# Screening crystals that contain aluminium for a chosen longitudinal speed of sound

Which of these 11 crystals that contain aluminium has a longitudinal speed of sound of 8.44 km/s? We accept anything within 0.20 km/s and check candidates one by one with PET-OMat-S calculations in UPET. Earlier calculations give us the mean nearest-neighbour distance of every candidate, as listed here:

| candidate | mean nearest-neighbour distance (Å) |
|---|---|
| ScAl2InN4 (P4/mmm) | 2.1568 |
| Sc4Al2InN7 (R3m) | 2.1933 |
| AlGa2SbP2 (I-4m2) | 2.4546 |
| AlWCN (P3m1) | 1.9656 |
| AlCuAg2 (P3m1) | 2.6389 |
| Al3Co4SiGe4 (I-42m) | 2.4093 |
| Al4GaAsP4 (Cm) | 2.3918 |
| AlAs (zinc blende) | 2.4825 |
| Al3In5P8 (C2/m) | 2.5696 |
| Al3Cu2Ru (P4/mmm) | 2.5819 |
| TiMnAlPt (F-43m) | 2.6114 |

To choose the next candidate, we lean on earlier results for crystals that contain aluminium, which show that those with a larger mean nearest-neighbour distance mostly have a lower longitudinal speed of sound.

The first candidate is TiMnAlPt, which gives 5.79 km/s. With the value below the target, Sc4Al2InN7 is tried next for its smaller mean nearest-neighbour distance of 2.1933 Å. The result is 8.57 km/s. This result is close enough to 8.44 km/s, which makes it the crystal we were after.